Which of the crystals of three elements reaches the wanted shear modulus?

Among 9 crystals of three elements, we look for a shear modulus of 33 GPa within 7 GPa, running PET-OMAD-S calculations in UPET 0.3.1 for one candidate at a time. The table shows the mean nearest-neighbour distance of every candidate, taken from earlier calculations.

| candidate | structure | mean nearest-neighbour distance (Å) |
|---|---|---|
| Ga2InSb3 | I-4m2 | 2.68 |
| YAlN2 | R3m | 1.99 |
| Hf3CN2 | P6_322 | 2.27 |
| Sc2SeS | P4/mmm | 2.64 |
| Li2InAs | P4/mmm | 2.75 |
| SiGe5N8 | R-3m | 1.90 |
| InBN2 | I-42d | 1.75 |
| Si3GeO8 | Cmmm | 1.78 |
| MgCd7Si4 | P-43m | 2.75 |

For crystals of three elements, earlier results show that the shear modulus mostly falls as the mean nearest-neighbour distance rises, with a larger mean nearest-neighbour distance giving a lower shear modulus. This steers the search.

The search begins with Hf3CN2. Its shear modulus is 144 GPa.

The result is too high, so we move to a crystal with a larger mean nearest-neighbour distance: Li2InAs, with 2.75 Å. It gives 17 GPa.

By linear estimate from the last two results, the target lies near a mean nearest-neighbour distance of 2.69 Å. The closest remaining candidate, Ga2InSb3 at 2.68 Å, gives 23 GPa.

The linear estimate through the last two points is a mean nearest-neighbour distance of 2.56 Å. The nearest candidate still open is Sc2SeS, with 2.64 Å. The result is 49 GPa.

After four runs, the search stops here. The results point to a mean nearest-neighbour distance between 2.64 Å and 2.68 Å for the wanted crystal, yet no untried candidate lies in that interval. The nearest value comes from Ga2InSb3, with 23 GPa.